Calculations with r2SCAN+D3(BJ) in the unnamed plane-wave code, done one candidate at a time, are used to find which of 9 crystals that contain copper has an elastic constant C11 of 68.4 GPa within 7.0 GPa.

The table lists the formation energy for each candidate, known from earlier calculations.

| candidate | structure | formation energy (eV/atom) |
|---|---|---|
| MgCuBi | half-Heusler | -0.146 |
| GaInCu2O4 | P-3m1 | -1.368 |
| ScInCu2O4 | P-3m1 | -1.964 |
| CuH12C4N20Cl2 | P4nc | -0.059 |
| LiCuS | half-Heusler | -0.899 |
| AlInCu2O4 | P-3m1 | -1.704 |
| LuInCu2O4 | P-3m1 | -1.949 |
| CuH12C4Br2N20 | P4nc | -0.036 |
| CuH12C4N20F2 | P4nc | -0.136 |

Within crystals that contain copper, earlier results link a higher formation energy to a lower elastic constant C11 in most cases, which guides the choice of candidates.

A first calculation, for GaInCu2O4, yields 205.8 GPa.

With the result too high, CuH12C4N20Cl2 is chosen for its higher formation energy of -0.059 eV/atom. It returns 35.0 GPa.

From a linear estimate the target lies near a formation energy of -0.315 eV/atom. Among the candidates left, MgCuBi at -0.146 eV/atom is closest. It returns 107.0 GPa.

Too high a value calls for a higher formation energy. The candidate CuH12C4N20F2, with -0.136 eV/atom, is calculated next and gives 65.9 GPa.

The search ends here, since this crystal meets the target of 68.4 GPa.